# Finding the strain along [100] under uniaxial stress that sets the volume per atom of ZrTi3O8 (Pm)

The aim is to find the strain along [100] under uniaxial stress at which ZrTi3O8 (Pm) has a volume per atom of 17.921 Å³ within 0.030 Å³, using PET-OMat-S calculations in UPET. Runs are available only at -2, -1, 0, +1 and +2 %.

At 0 %, the starting point, the result is 18.079 Å³. Because stretching a crystal usually gives it more volume, a value that is too high calls for a move toward −1 %. That run gives 17.977 Å³. The last two results, joined by a straight line, point to about −1.5 %. We run the nearest available setting, −2 %, and obtain 17.824 Å³. The target of 17.921 Å³ lies between the results for the neighbouring settings −2 % and −1 %, but neither is within the tolerance. The closest is −1 %, with 17.977 Å³. A straight line between the two results reaches the target at about −1.4 %.